## Finding a given formation energy among crystals of space group I4/m that contain tungsten

A formation energy of 0.37 eV/atom, within 0.05 eV/atom, is sought among 9 crystals of space group I4/m that contain tungsten. The formation energy of each candidate is obtained separately from a PET-OMat-S calculation in UPET 0.3.1.

The following table gives, for each candidate, the volume per atom obtained in earlier calculations.

| candidate | volume per atom (Å³) |
|---|---|
| Fe4W | 11.569 |
| Sr2CdWS6 | 23.341 |
| Cu4W | 12.734 |
| Ni4W | 11.667 |
| Co4W | 11.554 |
| Au4W | 17.455 |
| Pt4W | 15.526 |
| Ba2CuWSe6 | 26.598 |
| Al4W | 15.378 |

The choice is guided by earlier results for crystals of space group I4/m that contain tungsten, in which the formation energy mostly falls as the volume per atom rises.

The calculation for Ba2CuWSe6, the first candidate, yields a formation energy of -0.85 eV/atom.

As the result is too low, the search moves to a smaller volume per atom and takes Cu4W (12.734 Å³), which comes out at 0.39 eV/atom.

The result lies within the allowed deviation from the target, and this crystal ends the search.